## Picking out one of the crystals of space group R3 by its lattice parameter a

Among 12 crystals of space group R3, we look for one with a lattice parameter a of 4.9996 Å, within 0.0600 Å. We calculate candidates one by one with PET-OMAD-S+D3(BJ) in UPET 0.3.1.

The mean atomic mass is known for all candidates. The table collects it.

| candidate | mean atomic mass (u) |
|---|---|
| NaLiTaNbO6 | 40.0 |
| Sc2TiGeO6 | 30.6 |
| AlGaIn2O6 | 42.2 |
| YScCl6 | 43.3 |
| Li2BiPO6 | 35.0 |
| Al2GaInO6 | 33.5 |
| Al2InN3 | 35.1 |
| NaLiTaVO6 | 35.8 |
| Co4Si3Ge | 49.1 |
| AlGa5As4P2 | 61.4 |
| MgCdSn2O6 | 47.0 |
| Sc3InO6 | 34.6 |

Among crystals of space group R3, a higher mean atomic mass mostly goes with a larger lattice parameter a, according to earlier results. This guides our next pick. The first candidate is MgCdSn2O6. It gives 5.3697 Å. We need a lower value, so we choose AlGaIn2O6, with a lower mean atomic mass of 42.2 u. Its result is 5.2178 Å. The last two results, on a straight line, place the target at a mean atomic mass near 35.3 u. Al2InN3 lies closest with 35.1 u and gives 5.5892 Å. Al2InN3 goes the wrong way. The rule of thumb fails here, and other factors besides the mean atomic mass matter. Since the value lies above the target, we move to a lower mean atomic mass and take Al2GaInO6, at 33.5 u. It yields 4.9997 Å. This is the crystal we are looking for, so the search stops here.